Which of 9 crystals that contain tin reaches a minimum direct gap of 2.1 eV, to within 0.1 eV? Candidates are calculated in turn with PW91 in VASP 6.6.1. Before these calculations, the geometries were relaxed with PBE. The mean atomic mass of each candidate is already known and listed below.

| candidate | structure | mean atomic mass (u) |
|---|---|---|
| BaCaSn2O6 | P4/mmm | 51 |
| SnC | P6_3mc | 65 |
| TiSn3S8 | R-3m | 55 |
| ScSnSe2I | I-4m2 | 90 |
| SrSnO2 | R3m | 60 |
| SnPb4Te2Se3 | Cm | 144 |
| Si2SnCO8 | C2 | 26 |
| Si5Sn3 | C2/c | 62 |
| Zn2GeSnO6 | R3 | 42 |

Within crystals that contain tin, those with a higher mean atomic mass have mostly shown a smaller minimum direct gap in earlier results, and the selection follows this rule.

1. SnC comes first and gives 0.7 eV.
2. Since the result falls short of the target, the next choice is Si2SnCO8, whose mean atomic mass of 26 u is lower. It yields 3.0 eV.
3. A straight line through the last two results puts the target at a mean atomic mass of about 41 u. Of the remaining candidates, Zn2GeSnO6 comes nearest with 42 u and gives 1.8 eV.

At this point the search is closed without a result. Its guiding rule and the values obtained so far require mean atomic mass between 26 u and 42 u. The untried candidates all lie outside this window. The nearest computed value was Zn2GeSnO6's, at 1.8 eV.